**A crystal with the wanted effective electron mass among crystals of three elements**

The target was an effective electron mass of 0.27 mₑ, within 0.02 mₑ. The candidates were 14 crystals of three elements. I calculated one at a time, with RPBE+D3 in GPAW 26.7.0. Before these runs, the structures were relaxed with a different method, PBE.

Here is the minimum direct gap of each candidate from earlier calculations.

| candidate | structure | minimum direct gap (eV) |
|---|---|---|
| AlGa2P3 | P6_3mc | 1.665 |
| AlIn5P6 | P3m1 | 0.841 |
| Li2AgF3 | P6_3/mcm | 2.090 |
| KSrCl3 | P4/mbm | 5.022 |
| GaBiO4 | P3_121 | 1.157 |
| AlGa3O6 | Cm | 2.595 |
| AlGa3S6 | Cm | 1.290 |
| AlGa2As3 | P6_3mc | 0.658 |
| KSrBr3 | P4/mbm | 4.249 |
| GaAsO4 | P3_121 | 3.304 |
| Al5GaN6 | P31m | 3.671 |
| MgZnSe2 | P3m1 | 1.720 |
| SnSiO4 | P2_1 | 2.603 |
| AlGa3Se6 | Cm | 0.813 |

For crystals of three elements, earlier results show a clear trend. A larger minimum direct gap usually means a larger effective electron mass. So I picked candidates with that in mind.

1. KSrBr3 came first, with a result of 0.41 mₑ.
2. The value was too high, so the next candidate needed a smaller minimum direct gap. GaAsO4 has 3.304 eV. Its result was 0.46 mₑ.
3. The result for GaAsO4 moved away from the target, against the rule of thumb. So minimum direct gap isn't all that counts. I carried on with the search. To lower the result, we choose a smaller minimum direct gap. The candidate MgZnSe2 (1.720 eV) gives 0.14 mₑ.
4. A straight line through the two latest results hits the target at a minimum direct gap of about 2.364 eV. The best match left is AlGa3O6, at 2.595 eV, and it gave 0.27 mₑ.

That matches 0.27 mₑ within the tolerance. This is the one. It took four runs.